Which pressure gives K2GaBO4 (F-43m) the wanted lattice parameter a

Runs with PET-OMAD-S in UPET 0.3.1 determine at which pressure the lattice parameter a of K2GaBO4 (F-43m) equals 7.4353 Å, within 0.0080 Å. For this question, the workflow performs runs at 0, 2.5, 5 and 7.5 GPa and at no intermediate setting.

The search begins at 0 GPa, with a result of 7.5589 Å. The current result is too high, and pressure usually shortens the lattice parameters. The next run therefore uses 2.5 GPa and yields 7.5055 Å. A straight line through the last two runs reaches the target at about 5.8 GPa. The nearest available setting is 5 GPa, which gives 7.4588 Å. Since the last step did not go far enough, the next run lies beyond it, at 7.5 GPa, and gives 7.4170 Å. The search ends without a match. 5 GPa and 7.5 GPa are adjacent settings whose results enclose the target of 7.4353 Å, but neither lies within the tolerance. The best result comes from 7.5 GPa, which gives 7.4170 Å. Interpolating linearly, the target corresponds to about 6.4 GPa.

The table below lists all runs described above in the order in which they were made.

```
pressure (GPa)   a (Å)
0               7.5589
2.5             7.5055
5               7.4588
7.5             7.4170
```